We want to find the biaxial strain in the (001) plane at which V2O5 (P2_1/m) has a density of 3.736 g/cm³, with a tolerance of 0.006 g/cm³. To do this, we run rVV10 calculations in the unnamed plane-wave code at several settings. The available settings are -2.4, -1.2, 0, +1.2 and +2.4 %. Any answer therefore has to be one of these values.

A first run at -2.4 % returns 3.751 g/cm³.

The result so far is too high. Since stretching a crystal usually lowers its density, the next setting should lie on the side that corrects this, so we ran -1.2 %, which gave 3.733 g/cm³.

This result meets the target within the tolerance, so we stopped the search at this point.